The question considered is which biaxial strain in its plane brings the minimum optical phonon frequency of MoS2 (single layer) to 273.33 cm⁻¹, with a tolerance of 1.00 cm⁻¹. It is answered by PET-OMat-S calculations in UPET 0.3.1. Calculations are available only at the following settings: -2.4, -1.2, 0, +1.2 and +2.4 %.

The first run, at 0 %, gives 276.24 cm⁻¹.

The value is higher than required. A second run, at +1.2 %, is needed to see which way it changes, and it gives 270.24 cm⁻¹.

The search ends without a match. Settings 0 % and +1.2 % are neighbours, and their results bracket 273.33 cm⁻¹, yet both fall outside the tolerance. Linear interpolation places the target at roughly +0.6 %. The nearest result is that of 0 %, namely 276.24 cm⁻¹.